Strain along [11-20] under uniaxial stress as a handle on the electronic permittivity of SnS2 (CdI2 type)

We look for the strain along [11-20] under uniaxial stress at which SnS2 (CdI2 type) has an electronic permittivity of 8.22, within 0.01, using PBE+D3(BJ) in ABINIT. Runs are possible only at the following settings: -3, -2, -1 and 0 %.

Starting at 0 %, we get 8.36.

An extreme setting was used first, and the result was too high. The remaining candidates all lie on one side of it. Next is −1 %, with a result of 8.30.

A straight line through the two latest results hits the target at about −2.3 %. The closest setting is −2 %, with a result of 8.25.

A linear estimate from the last two runs puts the target near −2.6 %. We run at −3 %, the closest setting available, and get 8.22.

This meets the target of 8.22 within the tolerance, so no further runs are needed. In total the search took four runs.

Here is the full list of runs, kept in the order in which they were made.

\begin{tabular}{lr}
\hline
strain (\%) & electronic relative permittivity \\
\hline
0 & 8.36 \\
-1 & 8.30 \\
-2 & 8.25 \\
-3 & 8.22 \\
\hline
\end{tabular}